Among 12 films that contain silicon, we search for one with a density of states near the Fermi level of 0.35 states/eV per atom, within 0.02 states/eV per atom, calculating each candidate in turn with WC in SIESTA 5.4.2.

Earlier calculations already give the mean nearest-neighbour distance of each candidate, listed below.

```
candidate          crystal structure                     film  mean nearest-neighbour distance (Å)
Si3Sn3S2O10(010)                   –   10 Å, S at the surface                                1.904
NiSi2P3(100)                    Imm2                    5.2 Å                                2.224
TiPdSi2(010)                  P2_1/m                    3.5 Å                                2.474
ZrCuSiP(100)                  P4/nmm                    3.6 Å                                2.391
Si3C(11-20)                      R3m                    4.9 Å                                1.998
Nb3GaSi3As2(100)                   –  10 Å, Ga at the surface                                2.582
Si7C(11-20)                     P3m1                    5.4 Å                                2.179
PdPtSiGe(100)                 Pmn2_1                    5.4 Å                                2.426
Si3Sn3Se2O10(010)                  –  10 Å, Se at the surface                                1.911
TiSi(100)                       Cmmm                   10.9 Å                                2.614
NiPtSi2(100)                  Pmn2_1                   10.6 Å                                2.318
CoNiSi2(010)                  Pmn2_1                   10.3 Å                                2.273
```

Earlier data on films that contain silicon suggest that the mean nearest-neighbour distance and the density of states near the Fermi level rise together: a larger mean nearest-neighbour distance mostly comes with a higher density of states near the Fermi level. The choice of candidates follows this.

For TiSi(100), the first candidate, the calculation returns 0.64 states/eV per atom. Since the value lies above the target, we choose NiPtSi2(100) for its smaller mean nearest-neighbour distance, 2.318 Å. Its result is 0.36 states/eV per atom. This is the crystal the search is after, found after two runs.